The question here concerns Ba2HfTiO6 (P4/mmm): what biaxial strain in the (100) plane brings its volume per atom to 14.07 Å³, give or take 0.02 Å³? Calculations with PBE, carried out in VASP, provide the answer. A run is possible at each of 0, +0.75, +1.5 and +2.25 %, and these are the only settings we can use.

The first run, at 0 %, gives 13.91 Å³.
The result up to this point is too low. It is known that stretching a crystal usually gives it more volume, so the setting has to be shifted accordingly, and with +1.5 % the calculation gives 14.21 Å³.
A straight line through the last two runs reaches the target at about +0.80 %. The nearest available setting is +0.75 %, and there the result is 14.06 Å³.
The result is close enough to the target value of 14.07 Å³ to fall within the tolerance, and the search is complete after three runs.